# Search among crystals of four elements for a crystal with the wanted Debye temperature

We search 10 crystals of four elements for a Debye temperature of 308.89 K, within 20.00 K, running PBEsol in the unnamed plane-wave code on a single candidate at each step. The table below collects the mean nearest-neighbour distance of the candidates from earlier calculations.

```
candidate	mean nearest-neighbour distance (Å)
MgZn3Cd2O6 (Cm)	1.9950
LiAgB2Te4 (I-4)	2.3871
ZrTiNi2Ge2 (P-4m2)	2.4623
TaWMoP3 (P3m1)	2.4556
GaIn3AsP3 (Pm)	2.4681
Zr2NbC2N (P-3m1)	2.2687
MgCdSeS (P3m1)	2.4967
GaIn3Sb2As2 (P-4m2)	2.6502
Ti2TaNbN4 (Cmmm)	2.1399
Zr3Al3Ag2Pd (P-62m)	2.6661
```

For crystals of four elements, earlier results indicate that the mean nearest-neighbour distance and the Debye temperature mostly move in opposite directions. The search therefore picks candidates by their mean nearest-neighbour distance.

The first candidate is ZrTiNi2Ge2, with a Debye temperature of 464.78 K. The result lies above the target. We move to a larger mean nearest-neighbour distance and take GaIn3Sb2As2 (2.6502 Å), which yields 215.60 K. Since the value is too low, the next choice is MgCdSeS, with a smaller mean nearest-neighbour distance of 2.4967 Å. The calculation returns 225.56 K. Too low, so we turn to GaIn3AsP3, whose mean nearest-neighbour distance of 2.4681 Å is smaller. It gives 299.85 K. That identifies the crystal in question, which ends the search after four runs.